## The elastic constant C33 of crystals that contain tantalum and how to select by it

The task is to pick from 10 crystals that contain tantalum the one whose elastic constant C33 comes within 20.0 GPa of 176.8 GPa. Calculations with PET-MAD-S 1.6 in UPET are run for one candidate at a time. Earlier calculations give the mean nearest-neighbour distance of each candidate, as listed in the table below.

| candidate | structure | mean nearest-neighbour distance (Å) |
|---|---|---|
| TaAl | P4/mmm | 2.80 |
| ZrTaSi2 | R-3m | 2.59 |
| TiTaNbC3 | P3m1 | 2.20 |
| TaVRu2 | P4/mmm | 2.62 |
| TaSi | I4_1md | 2.58 |
| TaW2MoN4 | P3m1 | 2.16 |
| Ta2Nb2WC5 | R-3m | 2.22 |
| TaNbRuC | P-6m2 | 2.33 |
| TaNb4N5 | I4/m | 2.16 |
| TaNbSe8 | P422 | 2.57 |

For crystals that contain tantalum, earlier results indicate that mean nearest-neighbour distance and elastic constant C33 mostly run against each other. A larger mean nearest-neighbour distance tends to mean a smaller value of elastic constant C33, and we let this steer the search. Beginning with TaVRu2, we find 304.9 GPa. We are above the target and therefore move to a larger mean nearest-neighbour distance. For TaAl, at 2.80 Å, we find 179.3 GPa. This is the crystal we were looking for, and it took two runs to find it.